Task: find the biaxial strain in its plane at which the mean nearest-neighbour distance of WMoSe2S2 (single layer) reaches 2.4517 Å, within 0.0010 Å. Calculations with r2SCAN+rVV10 in the unnamed plane-wave code answer this. Only the following settings are available for runs: 0, +0.8, +1.6 and +3.2 %.

Run 1 is at 0 %: 2.4405 Å.

Stretching a crystal usually moves its atoms apart. As the value is too low, +1.6 % is the next setting to try. It gives 2.4511 Å. With this result inside the tolerance, the search ends. It took two runs.